Setting pressure to reach a given density in SiGeSn2 (P-4m2)

The pressure giving SiGeSn2 (P-4m2) a density of 5.45 g/cm³ (within 0.02 g/cm³) is sought. Each run uses PET-MAD-S 1.6 in UPET. Runs are available only at 0, 1.5, 3, 4.5 and 6 GPa.

Start at 0 GPa. Result: 4.98 g/cm³. Because pressure raises the density, a value that is too low calls for a step toward 3 GPa. Run at 3 GPa: 5.24 g/cm³. From a linear fit to the last two runs, target near 5.4 GPa. Closest setting 6 GPa gives 5.45 g/cm³. This is within the tolerance around the target of 5.45 g/cm³, so the search ends here after three runs.